### Finding the pressure at which SrNi2Ge2 (I4/mmm) has the volume per atom we want

Take SrNi2Ge2 (I4/mmm). We change its pressure until the volume per atom is 16.975 Å³, within 0.090 Å³. The calculations are PBE, done in VASP. There are runs at 0, 3, 6 and 9 GPa. Those are the only settings we can use.

First try: 0 GPa. That gives 18.264 Å³. The value came out too high. What we know is that pressure lowers the volume per atom. So 6 GPa is the sensible next step. It gives 17.015 Å³. This meets the target 16.975 Å³ within the tolerance. No more runs are needed.